For TaSi (P6_3/mmc), the task is to tune the pressure until the lattice parameter c is 4.9767 Å to within 0.0020 Å. The calculations were done with PBE in Quantum ESPRESSO 7.5. Keep in mind that runs are only possible at 0, 1.5, 3 and 4.5 GPa, so the answer has to be one of those settings.

At 0 GPa, the first calculation comes out at 4.9941 Å. The value so far is too high. Since pressure usually shortens the lattice parameters, the next setting to try is 1.5 GPa, which gave 4.9779 Å. That sits within the tolerance of the target, so no further runs are needed. Total: two runs.